# Finding the pressure that sets the band gap of Ba2ZrSnO6 (P4/mmm)

Goal: the pressure where Ba2ZrSnO6 (P4/mmm)'s band gap comes to 3.697 eV, within 0.040 eV. Calculations are done with PBE in CP2K. The available settings are 0, 3, 6 and 12 GPa, and no others.

At 0 GPa, the first run gives 2.878 eV.

Run one used an end setting and came out too low. That leaves settings on one side only. Next is 3 GPa, which gives 3.095 eV.

A straight line through the last two runs reaches the target at about 11.3 GPa. The nearest available setting is 12 GPa. It gives 3.674 eV.

The result is close enough to 3.697 eV. The search ends after three runs.